Calculations with PBEsol, performed in VASP 6.6.1, are used to find the biaxial strain in the (001) plane at which ScNbPb2O6 (Amm2) has a density of 7.95 g/cm³, allowing a deviation of 0.02 g/cm³. Calculations are available only at the settings -2, -1, 0, +1 and +2 %.

Starting at 0 %, the calculation produces 7.85 g/cm³. At this stage the value was too low. It is known that stretching a crystal usually lowers its density. The search therefore turned to -2 %, and the result was 8.03 g/cm³.

From the last two runs, a linear estimate puts the target at roughly -1.1 %. At -1 %, the nearest setting available, the result is 7.94 g/cm³. This is close enough to the target of 7.95 g/cm³, and the search stops.

For reference, the runs described above are given below in the order in which they were made.

| strain (%) | density (g/cm³) |
|---|---|
| 0 | 7.85 |
| -2 | 8.03 |
| -1 | 7.94 |